# Search over the biaxial strain in the (100) plane for a target minimum direct gap in CdPb3Se4 (C2/m)

For CdPb3Se4 (C2/m), the biaxial strain in the (100) plane required for a minimum direct gap of 1.06 eV within 0.01 eV is located by successive rSCAN runs in VASP. Calculations are available only at the following settings: -1.5, 0, +1.5 and +3 %.

The first run, at 0 %, gives 1.15 eV.

Since the value is too high and its dependence on the setting is unknown, a second point at +3 % is calculated: 1.26 eV.

A straight line through the last two runs reaches the target at about -2.5 %. The nearest available setting, -1.5 %, gives 1.06 eV.

The target of 1.06 eV is thus reached within tolerance after three runs.